Calculations with LDA, run in Elk, were set up to find the biaxial strain in the (001) plane at which the band gap of PtS (P4_2/mmc) reached 0.408 eV, give or take 0.006 eV. The structures used here had first been relaxed with PBEsol. Only a fixed set of settings was available for the simulations: -2, -1, 0, +1 and +2 %.

The search began at 0 %, which gave 0.421 eV. The value was above the target, but one run gave no direction, so the next was made at +1 %, giving 0.441 eV. Fitting a straight line to the last two runs gave an estimate of about −0.6 %. The closest available setting was −1 %, and it yielded 0.391 eV. The target of 0.408 eV lay between the results for −1 % and 0 %, two neighbouring settings, but neither came within the tolerance. The closer of the two was 0 %, at 0.421 eV. A straight line between the two results reached the target at about −0.4 %.

All of these runs are collected in the following table, in the order they were carried out.

| strain (%) | band gap (eV) |
|---|---|
| 0 | 0.421 |
| 1 | 0.441 |
| −1 | 0.391 |